# Finding a crystal with a target elastic constant C44 among crystals of four elements

Our target is an elastic constant C44 of 60 GPa, with a tolerance of 4 GPa, somewhere among 13 crystals of four elements. We calculate the candidates one by one with PBEsol in GPAW.

Earlier calculations have already provided the mean nearest-neighbour distance of these candidates. They are listed here.

| candidate | mean nearest-neighbour distance (Å) |
|---|---|
| LiInTl2Cl6 (P4/mmm) | 2.625 |
| K2Ca2SbAs (P4mm) | 3.127 |
| ScTaSi2O8 (I-4m2) | 1.710 |
| Zn3BeSeS3 (P3m1) | 2.278 |
| Li2CdSiS4 (I-42m) | 2.256 |
| Sr2YFeO6 (Fm-3m) | 2.076 |
| MgHg2Te2S (P3m1) | 2.640 |
| LiCrPBr (P3m1) | 2.511 |
| B3SbAsP (P3m1) | 2.042 |
| AlIn2AsN2 (I-4m2) | 2.149 |
| NaZnCuTe2 (P-4m2) | 2.714 |
| Na2Be2SbAs (P-6m2) | 2.589 |
| LuZnAgP2 (P3m1) | 2.528 |

Earlier results for crystals of four elements show that those with a larger mean nearest-neighbour distance mostly have a lower elastic constant C44. This guides which candidate to try next.

The search begins with K2Ca2SbAs, whose elastic constant C44 is 7 GPa.

The target lies above this result, so the search continues with Na2Be2SbAs, which has a smaller mean nearest-neighbour distance of 2.589 Å. It yields 16 GPa.

The result is below the target. We move to a crystal with a smaller mean nearest-neighbour distance, AlIn2AsN2 at 2.149 Å, and obtain 26 GPa.

Too low, so we choose a smaller mean nearest-neighbour distance. The next candidate is ScTaSi2O8 (1.710 Å), which gives 108 GPa.

A straight line through the last two results puts the target at a mean nearest-neighbour distance of about 1.967 Å. Of the candidates left, B3SbAsP comes nearest (2.042 Å), and it gives 105 GPa.

The result is above the target. We move to a crystal with a larger mean nearest-neighbour distance, Sr2YFeO6 at 2.076 Å, and obtain 46 GPa.

After six runs, the workflow stops without finding a suitable crystal. The earlier results and the search rule point to a mean nearest-neighbour distance between 2.042 Å and 2.076 Å. No candidate left to try lies in that interval, and the nearest value we obtained was 46 GPa, for Sr2YFeO6.